## Matching a required shear modulus within a set of crystals that contain vanadium

For 10 crystals that contain vanadium, the shear modulus is calculated with PET-MAD-S 1.6 in UPET, candidate by candidate, until one reaches 48 GPa within 5 GPa.

Earlier calculations provide the formation energy for the candidates as follows.

| candidate | structure | formation energy (eV/atom) |
|---|---|---|
| V2Al5 | P4/mbm | -0.23 |
| YVCu2Si4 | P4mm | -0.32 |
| ScVMo2 | P2/m | 0.10 |
| Ti2Ta3V2C7 | R-3m | -0.79 |
| VPdPt | Pmmn | -0.45 |
| NbVN2 | P-6 | -1.21 |
| HfNb2VN4 | P-6m2 | -1.42 |
| ZrTaV4 | Pmma | -0.02 |
| Sc2TaVAl2As2 | Pm | -0.46 |
| TaVP2 | Pmm2 | -0.93 |

Earlier results for crystals that contain vanadium show that those with a higher formation energy mostly have a lower shear modulus. The search uses this to choose the next candidate. First calculated is TaVP2. Its shear modulus comes out as 117 GPa. The result is too high, so the next candidate has a higher formation energy: V2Al5, with -0.23 eV/atom. It gives 74 GPa. The result lies above the target. Next is ZrTaV4, whose formation energy of -0.02 eV/atom is higher, and the calculation gives 50 GPa. This crystal meets the target of 48 GPa, found after three runs.